For Nb2Mo2Se3S5 (single layer), the biaxial strain in its plane is varied until the work function reaches 6.052 eV within 0.005 eV. All runs use r2SCAN+rVV10 in VASP. These calculations start from structures relaxed with another method, PBE. Only the settings 0, +1, +2 and +3 % are supported for runs.

At 0 %, the first run yields 5.963 eV.
Only settings on one side of the first run remain, since that run sat at the end of the range and fell below the target. Running +1 % gives 5.992 eV.
A straight line through the last two runs reaches the target at about +3.1 %. The nearest available setting is +3 %, which gives 6.055 eV.
With this result inside the tolerance, the workflow finishes after three runs.